The aim is to determine the shear strain ε_xy at which the minimum direct gap of BeSe (zinc blende) reaches 4.33 eV to within 0.02 eV. The question is addressed through calculations with LDA in the unnamed code. Runs were possible at 0, +0.29, +0.57, +0.86, +1.14, +1.43, +1.71 and +2 % only, and the discussion below is confined to these settings.

Beginning at +1.43 %, the first run returns 4.21 eV. Because the value is too low and one run does not show which way to move, a second setting, +1.14 %, is tried. The result there is 4.27 eV. From the last two runs, a linear estimate gives about +0.85 %. Of the available settings, +0.86 % lies closest, and it yields 4.32 eV. This lies within the tolerance, and the search therefore ends after three runs.